The task is to find the pressure at which Pb2NCl (R-3m) has a density of 8.25 g/cm³, to within 0.03 g/cm³. The calculations use SevenNet-0 in SevenNet. Only 0, 1, 2 and 3 GPa can be chosen as settings for a run.

The first run, at 3 GPa, gives 8.79 g/cm³. At this point the value is too high. Recall that pressure raises the density. Following this, we move to 1 GPa, which gives 8.43 g/cm³.

A straight line through the last two runs reaches the target at about 0.0 GPa. The nearest setting available is 0 GPa, and it gives 8.24 g/cm³. With this, we are within the tolerance of the target, and no further runs are needed.